Which of 10 crystals that contain silicon has a Young's modulus of 68.78 GPa, within 10.00 GPa? The Young's modulus is calculated for one candidate at a time with MACE-MPA-0 in MACE 0.3.16. The volume per atom of each candidate is known from earlier calculations and is listed below.

<table>
<tr><th>candidate</th><th>structure</th><th>volume per atom (Å³)</th></tr>
<tr><td>ZrSiSe</td><td>P4/nmm</td><td>18.57</td></tr>
<tr><td>TaWSi2Ge2</td><td>P4mm</td><td>14.85</td></tr>
<tr><td>W2Si3Ge</td><td>P4mm</td><td>13.90</td></tr>
<tr><td>Si5Sn2C</td><td>Cmm2</td><td>20.74</td></tr>
<tr><td>SiSn3</td><td>Fmm2</td><td>33.10</td></tr>
<tr><td>ZrSi2GeO8</td><td>P-1</td><td>9.58</td></tr>
<tr><td>HfTaSiGe</td><td>Pm</td><td>16.65</td></tr>
<tr><td>V3WSi8</td><td>Immm</td><td>12.95</td></tr>
<tr><td>NiPtRuSi6</td><td>P3m1</td><td>15.06</td></tr>
<tr><td>SrSi2Sn2</td><td>P-3m1</td><td>26.72</td></tr>
</table>

For crystals that contain silicon, earlier calculations indicate that the Young's modulus is mostly lower where the volume per atom is larger. The selection of candidates follows this trend. The first candidate is TaWSi2Ge2, with a Young's modulus of 297.92 GPa. With the result above the target, SrSi2Sn2 follows, having a volume per atom of 26.72 Å³, which is larger. Its result is 25.33 GPa. The result falls short of the target. The next candidate is therefore Si5Sn2C, whose volume per atom is smaller at 20.74 Å³, and it yields 64.13 GPa. The result falls within the tolerance of the target, so this is the crystal being sought.